This section determines, by HSE06@PBE calculations in GPAW, the pressure that brings the minimum direct gap of Mg4ZnCdO6 (P2/m) to 4.650 eV with a tolerance of 0.030 eV. The crystal structures were relaxed beforehand with PBEsol, a different method from the one used for the values here. The available runs are restricted to 0, 4, 8, 12 and 16 GPa.

The search begins at 0 GPa, where the value is 4.218 eV.

Next is 4 GPa, which gives 4.376 eV. It was chosen because the first run, at an extreme of the range, gave a value below the target, so only one side of the range was left to search.

Fitting a straight line to the last two results puts the target at roughly 10.9 GPa. The closest setting that can be used is 12 GPa, and it gives 4.660 eV.

This falls within tolerance, so the search is complete after three runs.